## PtSi2 (Pnnm): volume per atom controlled by share of Pt replaced by Pd

We sought the share of Pt replaced by Pd at which the volume per atom of PtSi2 (Pnnm) reaches 15.933 Å³ within 0.007 Å³, using r2SCAN calculations in VASP 6.6.1. Calculations are available only at the following settings: 0, 25, 50, 75 and 100 %.

We began at 75 %, which yields 15.889 Å³. The result is too low. Because one run does not reveal the trend, a further calculation at 50 % was carried out, giving 15.935 Å³. This lies within the tolerance of the target value, and the search therefore stops here.